# Minimum direct gap of AlGa2N3 (Immm) tuned by strain along [001] under uniaxial stress

Task: find the strain along [001] under uniaxial stress at which the minimum direct gap of AlGa2N3 (Immm) reached 1.308 eV, within 0.020 eV. Calculations were run with optB88-vdW in CP2K. The crystal structures had been relaxed with r2SCAN before these calculations. We could run the calculations at -1, -0.5, 0, +0.5 and +1 %, and at no other settings.

A first calculation at +1 % gave 1.163 eV. The result of the first run, made at an end of the range of settings, was too low. That left only the settings on one side. +0.5 % was tried next and gave 1.241 eV. Fitting a straight line to the last two runs gave about +0.07 %. The closest setting on hand, 0 %, was run next and gave 1.319 eV. The search ended here, since the result was inside the tolerance. Total: three runs.